Among 10 crystals that contain antimony, the aim is to find one with a density of 5.394 g/cm³, within 0.100 g/cm³, by calculating the density with PBE in GPAW for one candidate after another. Already known for each candidate is the mean atomic mass, given in the following table.

| candidate | mean atomic mass (u) |
|---|---|
| Al2InSb2As (Imm2) | 81.20 |
| In4Sb2AsP (Pm) | 101.09 |
| InAuSb2 (C2/m) | 138.83 |
| Al3SbAsP (Imm2) | 51.43 |
| Na2CuSbI6 (P4/m) | 99.27 |
| AlIn2Sb2As (Pm) | 95.84 |
| GaIn2Sb3 (I-4m2) | 110.77 |
| AlGa2Sb3 (I-4m2) | 88.62 |
| GeSb (CsCl type) | 97.19 |
| Li2Sb2Se3S (Pm) | 65.80 |

The choice is guided by earlier results for crystals that contain antimony: in these, a higher mean atomic mass mostly comes with a higher density.

1. For AlIn2Sb2As, the first candidate, the result is 5.025 g/cm³.
2. That is too low, so a crystal with a higher mean atomic mass comes next: In4Sb2AsP, whose mean atomic mass is 101.09 u. It gives 5.293 g/cm³.
3. Next, because the value is too low, comes GaIn2Sb3, whose mean atomic mass of 110.77 u is higher. Its result is 5.412 g/cm³.

Since this is within the tolerance of the target value, this crystal is the one that was looked for, found after three runs.